### Finding the pressure that gives TaMoSe2S2 (P3m1) a chosen density

Calculations in VASP with PBE+D3(BJ) are used here. They should find the pressure at which TaMoSe2S2 (P3m1) reaches a density of 7.80 g/cm³, within 0.03 g/cm³. The choice of settings is fixed. Calculations can be done at 0, 1.5, 3, 4.5 and 6 GPa, and at no other values.

First try: 0 GPa. This gives 7.16 g/cm³. Here the result is too low. It is known that pressure raises the density. Following this, we try 1.5 GPa. It yields 7.36 g/cm³. Draw a straight line through the last two results. It hits the target at about 4.8 GPa. We run the nearest setting, 4.5 GPa, and get 7.67 g/cm³. Next comes a linear estimate. The last two runs point to about 5.8 GPa. At 6 GPa, the closest setting, the result is 7.80 g/cm³. That is close enough to 7.80 g/cm³. The search stops after four runs.